Problem: determine the strain along [001] under uniaxial stress that gives Sc2AlN3 (I4/mmm) a band gap of 0.195 eV ± 0.004 eV. Method: PBEsol, as run in Quantum ESPRESSO. The admissible settings are 0, +1.5, +3 and +4.5 %, and no values between them are computed.

We begin at 0 %, which yields 0.166 eV. An extreme setting was used first, and the value it produced is below the target. Because no setting lies further out, the search proceeds inward to +1.5 %, which gives 0.197 eV. This is within the tolerance, so the search ends. Linear interpolation between the runs places the exact value 0.195 eV at roughly +1.40 %.